The question is which of 11 crystals that contain tungsten has a formation energy of −0.902 eV/atom, within 0.020 eV/atom. The formation energy is calculated for one candidate at a time with PBE+D3(BJ) in GPAW. The mean nearest-neighbour distance of each candidate, known from earlier calculations, is listed in the table below.

| candidate | mean nearest-neighbour distance (Å) |
|---|---|
| HfWS4 (Pmma) | 2.445 |
| W2TeS3 (P3m1) | 2.465 |
| W4SeS7 (R3m) | 2.418 |
| NbWS4 (P-6m2) | 2.435 |
| Nb2WSnSe4S4 (Pmm2) | 2.522 |
| VW3Se3S5 (P3m1) | 2.424 |
| W2Sn2Se7S (Pm) | 2.542 |
| WSe2 (Pmn2_1) | 2.546 |
| W2Mo2Se5S3 (Pm) | 2.455 |
| WMoS4 (Cm) | 2.402 |
| TaWS4 (Cm) | 2.423 |

Among crystals that contain tungsten, a larger mean nearest-neighbour distance has mostly been found together with a higher formation energy in earlier results. The choice of the next candidate was guided by this.

The first candidate is VW3Se3S5, for which −0.829 eV/atom is obtained.

The value lies above the target, and a candidate with a smaller mean nearest-neighbour distance is taken: WMoS4 (2.402 Å), which gives −0.994 eV/atom.

Fitting a straight line to the last two results gives a mean nearest-neighbour distance of about 2.414 Å. So W4SeS7 is next, at 2.418 Å. Its result is −0.913 eV/atom.

The search is complete at this point. The crystal sought is this one, found after three runs.